I went looking among 11 crystals that contain silicon for one with a density of 6.4 g/cm³ (tolerance 0.2 g/cm³), running GPAW 26.7.0 with WC on one candidate after another. Here are the candidates with their mean atomic mass, which I had beforehand:

| candidate | structure | mean atomic mass (u) |
|---|---|---|
| MgAlSi4 | P2/m | 27.3 |
| TiMoSiGe | P3m1 | 61.1 |
| Si2GeN4 | Imma | 26.4 |
| ZnSiP2 | I-42d | 38.9 |
| Si5CN8 | F-43m | 18.9 |
| Fe6SiGeSn | P-6 | 61.6 |
| AlFe2Si | Heusler | 41.7 |
| GaSiCN | P3m1 | 31.0 |
| MgAl3Si8 | R-3m | 27.5 |
| NaSiNO | R3m | 20.3 |
| CaSi2 | P4_132 | 32.1 |

Among crystals that contain silicon, a higher mean atomic mass has mostly gone with a higher density in earlier results. I let that steer which candidate to try.

I began with NaSiNO and found a density of 2.1 g/cm³.

As the last result was too low, the search moved to a higher mean atomic mass and took TiMoSiGe (61.1 u), giving 6.7 g/cm³.

The result exceeded the target, and a candidate with a lower mean atomic mass was chosen, AlFe2Si at 41.7 u. This gave 6.4 g/cm³.

That makes this the crystal I was after, matching 6.4 g/cm³ closely enough.